### Search over share of Fe replaced by Mo for a chosen volume per atom of Fe3Ni2 (C2/m)

The task is to find the share of Fe replaced by Mo at which Fe3Ni2 (C2/m) has a volume per atom of 11.9 Å³, to within 0.1 Å³. I use PBE in the unnamed code for the runs. Only the following settings can be used for a run: 0, 33.3, 66.7 and 100 %.

At 33.3 %, the first calculation yields 12.2 Å³. That is too high, and one run does not tell me which way to go, so I make a second run at 100 %. It gives 13.7 Å³.

The direction was wrong, so the next run is at 0 %, on the other side. It yields 11.5 Å³. No setting meets the target. Settings 0 % and 33.3 % are neighbours, and 11.9 Å³ falls between their results, yet both miss by more than the tolerance. I report 33.3 % as the closest, at 12.2 Å³, and note that linear interpolation puts the target near 19 %.

For reference, here are all the runs from this workflow in the order in which they were carried out.

```
share replaced (%),volume per atom (Å³)
33.3,12.2
100,13.7
0,11.5
```